Finding the strain along [010] under uniaxial stress at which In5AsP4 (Imm2) reaches a chosen mean nearest-neighbour distance

The aim here is to find the strain along [010] under uniaxial stress at which the mean nearest-neighbour distance of In5AsP4 (Imm2) reaches 2.5917 Å, within 0.0004 Å. This is done with calculations using GFN1-xTB in tblite. Only a fixed set of settings is available for the runs, namely -3, -1.5, 0, +1.5 and +3 %.

The first run, at 0 %, gives 2.5856 Å.

Because stretching a crystal usually moves its atoms apart, and the value at this point is too low, it makes sense to move to +1.5 %. This run gave 2.5906 Å.

This moved in the right direction, but not by enough. A run further on, at +3 %, gives 2.5917 Å.

This meets the target of 2.5917 Å within the tolerance, and the search ends.

The following table gathers every run from this section, listed in the order they were made.

```
strain (%)  mean nearest-neighbour distance (Å)
0                                        2.5856
1.5                                      2.5906
3                                        2.5917
```